### Screening crystals that contain potassium for a target longitudinal speed of sound

Using MACE-MPA-0 in MACE, we calculate the longitudinal speed of sound of 10 crystals that contain potassium in sequence until one reaches 7.482 km/s within 0.200 km/s. The following table gives the known mean atomic mass of every candidate.

```
candidate                 mean atomic mass (u)
KLaGeO4 (P4/nmm)                          44.9
KLi2PS4 (I-42m)                           26.5
KLaNb2O6 (P4/mmm)                         46.0
KNbO3 (cubic perovskite)                  36.0
K5Sr2Sb3 (I4/mmm)                         73.6
K2TlBi3S6 (C2/m)                          91.8
K2NbBiO6 (R3)                             47.6
K6BrCl5 (P2/m)                            41.0
KLaRu2O6 (Amm2)                           47.6
KNaSb2O6 (R3)                             40.2
```

The choice of the next candidate follows a trend seen in earlier results for crystals that contain potassium: a higher mean atomic mass mostly accompanies a lower longitudinal speed of sound.

For KNbO3, the first candidate, the longitudinal speed of sound comes out as 8.107 km/s.

Too high: the next candidate needs a higher mean atomic mass. K6BrCl5, at 41.0 u, yields 3.742 km/s.

From a straight line through the latest two points, the target corresponds to a mean atomic mass of about 36.7 u. We calculate KNaSb2O6 (40.2 u), the closest match, and obtain 4.525 km/s.

Outcome of the search: no match. The guiding rule and the data so far call for a mean atomic mass between 36.0 u and 40.2 u. No untried candidate lies in this window. Across three runs, the closest value, 8.107 km/s, was obtained for KNbO3.